Locating the strain along [0001] under uniaxial stress at which B5As2P3 (R3m) reaches a set density

For B5As2P3 (R3m), we look for the strain along [0001] under uniaxial stress at which the density equals 4.039 g/cm³ to within 0.010 g/cm³. Each run uses LDA in CP2K. The setting can take the values -3, -1.5, 0, +1.5 and +3 %, and runs at intermediate settings are not possible.

We start at +3 % and obtain 3.985 g/cm³. The current result is too low, and stretching a crystal usually lowers its density. The search accordingly continues with 0 % and obtains 4.085 g/cm³.

The straight line through the last two results meets the target at roughly +1.4 %. Running at the nearest setting, +1.5 %, gives 4.035 g/cm³. The result is close enough to 4.039 g/cm³, and no further runs are needed.